Locating a required density of states near the Fermi level among crystals that contain ruthenium

Problem: 8 crystals that contain ruthenium are candidates for a density of states near the Fermi level of 0.744 states/eV per atom, within 0.020 states/eV per atom. We calculate them one by one with GAM in VASP.

Start from mean nearest-neighbour distance, known for each candidate from earlier calculations.

| candidate | structure | mean nearest-neighbour distance (Å) |
|---|---|---|
| CuRuMo2 | Cmmm | 2.70 |
| RuO2 | rutile | 1.97 |
| RuSe2 | rutile | 2.48 |
| RuS2 | rutile | 2.34 |
| AlCuRu2 | Heusler | 2.59 |
| Ta2CuRu | Cmmm | 2.75 |
| Ti2CuRu | P4/mmm | 2.67 |
| Nb2CuRu | Cmmm | 2.77 |

For crystals that contain ruthenium, earlier results show that those with a larger mean nearest-neighbour distance mostly have a higher density of states near the Fermi level, so the choice follows mean nearest-neighbour distance. We start with CuRuMo2: 0.708 states/eV per atom. This is too low, so a crystal with a larger mean nearest-neighbour distance comes next: Ta2CuRu, with a mean nearest-neighbour distance of 2.75 Å. It gives 0.752 states/eV per atom. The search ends here: this crystal is the one sought, after two runs.